Here the pressure is varied until the minimum direct gap of KNbO3 (R3m) lies within 0.010 eV of 4.624 eV. Every run uses HSE06@PBE and the program GPAW. It should be borne in mind that the atomic positions and cell shapes come from a prior relaxation with PBEsol. The calculations can be carried out only at the following settings: 0, 2, 4 and 6 GPa.

The opening run is made at 2 GPa, and it returns 4.713 eV. We are above the target, but with only one point we cannot say which way to move. A run at 4 GPa gives 4.627 eV. This is within the tolerance, so the search stops here.